Among 8 single layers, one with an in-plane Young's modulus of 108.1 N/m (tolerance 3.0 N/m) is sought. Each candidate is calculated in turn at the revPBE level in GPAW 26.7.0. Values of mean nearest-neighbour distance for each candidate, from earlier calculations, are listed below.

| candidate | mean nearest-neighbour distance (Å) |
|---|---|
| WS2 | 2.428 |
| WO2 | 2.059 |
| WSe2 | 2.557 |
| NbTe2 | 2.825 |
| WTe2 | 2.746 |
| TiS2 | 2.444 |
| WSeS | 2.474 |
| TiTe2 | 2.795 |

The selection uses a trend from earlier results for single layers: where the mean nearest-neighbour distance is larger, the in-plane Young's modulus is mostly lower.

Starting with NbTe2, the result is 53.8 N/m. The result falls short of the target. The next candidate has a smaller mean nearest-neighbour distance: WSe2 (2.557 Å), which gives 111.8 N/m. The result exceeds the target. The next candidate has a larger mean nearest-neighbour distance: WTe2 (2.746 Å), which gives 83.2 N/m. The search ends without a match. Based on the results so far and the selection rule, the wanted crystal should have a mean nearest-neighbour distance between 2.557 Å and 2.746 Å, but none of the remaining candidates falls in that range. The closest result was that of WSe2, at 111.8 N/m.